Among 14 crystals that contain silicon, we look for one with a maximum zone-centre phonon frequency without LO shift of 328.3 cm⁻¹ within 20.0 cm⁻¹. SevenNet-0 calculations in SevenNet handle one candidate after the other. Earlier calculations supply these values of the mean nearest-neighbour distance for the candidates:

```json
[
  {"candidate": "HfSi2SnO8", "structure": "P3", "mean nearest-neighbour distance (Å)": 1.754},
  {"candidate": "Ti2Pt2SiGe", "structure": "Pmn2_1", "mean nearest-neighbour distance (Å)": 2.531},
  {"candidate": "SrHfRu6Si4", "structure": "P6/mmm", "mean nearest-neighbour distance (Å)": 2.538},
  {"candidate": "Ni2SiGe", "structure": "Pmc2_1", "mean nearest-neighbour distance (Å)": 2.329},
  {"candidate": "CdSiO3", "structure": "R-3", "mean nearest-neighbour distance (Å)": 1.876},
  {"candidate": "CoSi", "structure": "Pnma", "mean nearest-neighbour distance (Å)": 2.310},
  {"candidate": "MoSi2", "structure": "I4/mmm", "mean nearest-neighbour distance (Å)": 2.596},
  {"candidate": "Si2GePbO8", "structure": "C2/m", "mean nearest-neighbour distance (Å)": 1.849},
  {"candidate": "FeSi", "structure": "P2_13", "mean nearest-neighbour distance (Å)": 2.278},
  {"candidate": "HfVCoSi2", "structure": "I-4m2", "mean nearest-neighbour distance (Å)": 2.450},
  {"candidate": "Co2NiSi6", "structure": "P-3m1", "mean nearest-neighbour distance (Å)": 2.308},
  {"candidate": "VW3Si7Ge", "structure": "Imm2", "mean nearest-neighbour distance (Å)": 2.581},
  {"candidate": "LaTaFe4Si4", "structure": "C2/m", "mean nearest-neighbour distance (Å)": 2.340},
  {"candidate": "TiNbSi2Ge2", "structure": "C2", "mean nearest-neighbour distance (Å)": 2.618}
]
```

In earlier results, crystals that contain silicon whose mean nearest-neighbour distance is larger mostly show a maximum zone-centre phonon frequency without LO shift that is lower. The choice of candidates relies on this.

The search begins with FeSi, which gives 397.1 cm⁻¹. Since the value is too high, we move to a larger mean nearest-neighbour distance and calculate LaTaFe4Si4 (2.340 Å), which yields 473.1 cm⁻¹. Against the rule of thumb, LaTaFe4Si4 lands further from the target. The mean nearest-neighbour distance alone does not decide the outcome. To bring the value down, the next candidate is Ti2Pt2SiGe, with a larger mean nearest-neighbour distance of 2.531 Å. It gives 366.8 cm⁻¹. From a straight line through the last two points, the target lies at a mean nearest-neighbour distance near 2.600 Å. The nearest remaining crystal, MoSi2 at 2.596 Å, returns 339.8 cm⁻¹. This is the crystal the search looks for, so the search stops.